Identifying a crystal with a specified maximum atomic spin moment among films that contain nickel

Calculations with PBE in Quantum ESPRESSO were used to find which of 12 films that contain nickel has a maximum atomic spin moment of 0.938 μB, within 0.090 μB. We calculated one candidate at a time.

The density of states near the Fermi level of each candidate is known from earlier calculations and is listed below.

| candidate | crystal structure | film | DOS within 0.2 eV of the Fermi level (states/eV per atom) |
|---|---|---|---|
| Fe2Ni(001) | I4/mmm | 11.1 Å | 0.93 |
| Fe2Ni9Pt(0001) | P-3m1 | 12.4 Å | 1.15 |
| Ni3Au(10-10) | – | 9 Å, Au at the surface | 1.60 |
| Ni2Pd(11-20) | – | 8 Å, Pd at the surface | 1.98 |
| Ni3Pt(10-10) | – | 9 Å, Pt at the surface | 1.70 |
| Fe2CoNi(110) | P4/mmm | 4.1 Å | 0.72 |
| CoNi2Cu3(110) | Pmmm | 8.2 Å | 0.93 |
| MnNiSb(110) | half-Heusler | 4.2 Å | 0.68 |
| MnAlNiSi(110) | F-43m | 8.0 Å | 0.40 |
| Co2NiIr(100) | P2_1/m | 10.3 Å | 1.24 |
| Ni2Rh3(100) | C2/m | 11.3 Å | 1.91 |
| Ni3Pd2(100) | C2/m | 7.4 Å | 1.72 |

Earlier results for films that contain nickel show that those with a higher density of states near the Fermi level mostly have a smaller maximum atomic spin moment. This trend guides the choice of candidates. We started with Fe2Ni(001), which gave 2.848 μB. Since the value was above the target, we chose a crystal with a higher density of states near the Fermi level. The choice was Ni2Rh3(100), at 1.91 states/eV per atom, which gave 0.573 μB. A linear estimate based on the last two results points to a density of states near the Fermi level of about 1.75 states/eV per atom. The next candidate was therefore Ni3Pd2(100), at 1.72 states/eV per atom, which gave 0.926 μB. It is therefore the crystal that was looked for. The search required three runs.